Which of 10 crystals that contain bismuth has a maximum zone-centre phonon frequency without LO shift of 734.9 cm⁻¹, within 20.0 cm⁻¹? Calculations in SevenNet 0.13.0 with SevenNet-l3i5+D3(BJ) answer this, one candidate after another.

Earlier calculations give the mean nearest-neighbour distance of each candidate. The table lists them.

<table>
<tr><th>candidate</th><th>mean nearest-neighbour distance (Å)</th></tr>
<tr><td>BiSbTe3 (P2/m)</td><td>3.0549</td></tr>
<tr><td>TaBi2SbO8 (P2/c)</td><td>1.9616</td></tr>
<tr><td>CuBiCl4 (C2/m)</td><td>2.6255</td></tr>
<tr><td>BiSbTeSe2 (R3m)</td><td>2.9122</td></tr>
<tr><td>BiSb3S6 (R3m)</td><td>2.7134</td></tr>
<tr><td>Bi5SbTe5Se4 (Cm)</td><td>2.9519</td></tr>
<tr><td>KZr2BiO6 (Amm2)</td><td>2.1518</td></tr>
<tr><td>Li2BiCl5 (I4/m)</td><td>2.4329</td></tr>
<tr><td>Al4BiAs3 (P3m1)</td><td>2.5023</td></tr>
<tr><td>Li2BiF5 (I4/m)</td><td>1.9596</td></tr>
</table>

Earlier results for crystals that contain bismuth help here. In them, mean nearest-neighbour distance and maximum zone-centre phonon frequency without LO shift mostly move in opposite directions. The choice of candidate follows from this. The first candidate is BiSb3S6. Its maximum zone-centre phonon frequency without LO shift comes out at 287.6 cm⁻¹. The result is too low. The search moves to a smaller mean nearest-neighbour distance. The next candidate is TaBi2SbO8, at 1.9616 Å. It yields 862.8 cm⁻¹. A straight line through the last two results puts the target at a mean nearest-neighbour distance of about 2.1288 Å. Among the remaining candidates, KZr2BiO6 comes nearest, at 2.1518 Å. It gives 742.0 cm⁻¹. This crystal meets the target within the tolerance. No further candidates are needed.